# Which of the crystals that contain hafnium has the wanted formation energy

The target is a formation energy of -2.3281 eV/atom, within 0.0800 eV/atom. There are 11 crystals that contain hafnium to choose from. Each is calculated in turn with PBEsol in GPAW.

All candidates have a known mean atomic mass. The table gives these values.

| candidate | structure | mean atomic mass (u) |
|---|---|---|
| Sr2HfPbO6 | I4/m | 65.69 |
| Zr2HfSnO8 | P-1 | 50.64 |
| Ba2Hf7S16 | R-3 | 81.48 |
| HfCdO3 | C2/m | 67.78 |
| SrHfNbPbO6 | F-43m | 66.22 |
| HfGeO4 | P4/nbm | 52.52 |
| HfGeSO2 | P4/mmm | 63.04 |
| ZrHfSi2 | Pmmm | 81.47 |
| HfNbPb2O6 | Pmm2 | 78.18 |
| HfTi2IrSi4 | Pm | 72.35 |
| HfNiSn | half-Heusler | 118.63 |

For crystals that contain hafnium, earlier results link the mean atomic mass and the formation energy. A higher mean atomic mass mostly means a higher formation energy. The choice of candidates follows this rule.

1. The search begins with HfCdO3. Its formation energy is -2.4528 eV/atom.
2. This is under the target. Next is HfNbPb2O6, with a higher mean atomic mass of 78.18 u. The result is -2.2853 eV/atom.

The result is close enough to the target of -2.3281 eV/atom. This crystal is the answer, found after two runs.